### Reaching a set volume per atom in Ni2SiGe (Pmc2_1) by changing the biaxial strain in the (001) plane

Target: a volume per atom of 12.80 Å³ for Ni2SiGe (Pmc2_1), with a tolerance of 0.03 Å³. We vary the biaxial strain in the (001) plane and calculate each case with WC in SIESTA 5.4.2. Only -3, -1.5, 0, +1.5 and +3 % are possible settings for a run here.

Run one, at 0 %: 12.60 Å³. The value so far is too low. Since stretching a crystal usually gives it more volume, the next setting to try is +3 %, and it gives 12.99 Å³. The linear estimate from the last two runs is about +1.5 %. The nearest setting we can use is +1.5 %: 12.79 Å³. That lands within the tolerance around the target 12.80 Å³, and we stop.

The table below lists every run described above, in the order they were made.

```
strain (%)  volume per atom (Å³)
0                          12.60
3                          12.99
1.5                        12.79
```